We look for the share of As replaced by Sb at which BAs (zinc blende) has a linear thermal expansion coefficient at 300 K of 4.81 ×10⁻⁶/K. A result within 0.05 ×10⁻⁶/K of this counts as a match. All runs use PET-OMAD-S in UPET. We cannot choose any setting we like here. The only ones we can run are 0, 33.3, 66.7, 83.3 and 100 %.

The first run, at 33.3 %, gives 4.12 ×10⁻⁶/K. So far the value is too low. To learn which way to move, we need a second point, and we take it at 0 %. The result is 3.88 ×10⁻⁶/K. Moving that way took us further from the target. We therefore go to the other side, to 66.7 %. The result is 4.38 ×10⁻⁶/K. We moved in the right direction, but not far enough. So we go on to 100 % and get 4.82 ×10⁻⁶/K. That result lies within the tolerance, and we can stop here. The search took four runs.